## Determination of the pressure at which TaNb3AsP3 (Cm) attains a target lattice parameter a

The aim is to find the pressure at which the lattice parameter a of TaNb3AsP3 (Cm) equals 11.730 Å to within 0.020 Å. Calculations were performed with r2SCAN in VASP. The computed settings are restricted to 0, 5, 10, 15 and 20 GPa.

A first run was made at 15 GPa. It gives 11.634 Å.

Because pressure usually shortens the lattice parameters and the present value is too low, setting 10 GPa was taken next. It gave 11.743 Å.

This meets the target within the tolerance, so the search terminates.

The setting that would give exactly 11.730 Å, interpolated between the runs, is about 10.60 GPa.